**Finding the biaxial strain in the (11-20) plane that gives SnPbCl4 (R-3m) a chosen band gap**

Using PBE in VASP 6.6.1, we look for the biaxial strain in the (11-20) plane at which SnPbCl4 (R-3m) has a band gap of 2.904 eV, give or take 0.007 eV. In this workflow the setting can take the values -3.6, -2.4, -1.2 and 0 % and nothing in between.

The first run, at -3.6 %, gives 2.864 eV. The first run used the setting at one end of the available range, and its result was too low. That leaves only the settings on one side, so the workflow moves on to -2.4 %, which gives 2.905 eV.

The result is within the tolerance, which ends the search. If one interpolates between the runs, 2.904 eV itself falls at about -2.43 %.